Out of 12 films that contain oxygen, which has an electron affinity of 3.88 eV, within 0.20 eV? I computed candidates one after another with PBE0@PBE in GPAW. Geometries come from an earlier relaxation with LDA.

Here are the candidates with their band gap, taken from earlier calculations:

```
candidate         crystal structure                   film  band gap (eV)
HfO2(100)                  P4_2/nmc                  8.8 Å          5.637
NaNbO3(11-20)                   R3c                 10.8 Å          5.204
HfGeO4(100)                    Cmmm                 12.9 Å          3.839
ZrO2(010)                    P2_1/c                 10.4 Å          4.133
Mg2ZnCdO4(11-20)               P3m1                  4.9 Å          4.184
GeO2(101)                         –  7 Å, O at the surface          3.548
Ge3S2O4(101)                      –  7 Å, S at the surface          2.628
ZnO(100)                   P4_2/mnm                  8.3 Å          3.694
InHO2(100)                   Pmn2_1                  9.8 Å          4.290
YTaO4(010)                     P2/c                 10.7 Å          6.925
SnSiO4(010)                    Cmmm                 12.7 Å          4.266
Ta2O5(010)                     Cmmm                  6.5 Å          4.493
```

Among films that contain oxygen, those with a larger band gap have mostly had a smaller electron affinity in earlier results. That guides which candidate to try.

Starting with YTaO4(010): 2.30 eV.

Too low. A smaller band gap should help, so the next candidate is HfO2(100), with a band gap of 5.637 eV. It gives 0.95 eV.

The result of HfO2(100) moved away from the target, so the band gap is only part of the picture. As the value fell short of the target, GeO2(101), whose band gap is smaller at 3.548 eV, was calculated next and gave 5.71 eV.

By a linear estimate the target needs a band gap of about 4.351 eV. I ran InHO2(100) (4.290 eV), the nearest remaining, and got 3.88 eV.

So this one matches 3.88 eV, and the search ends here.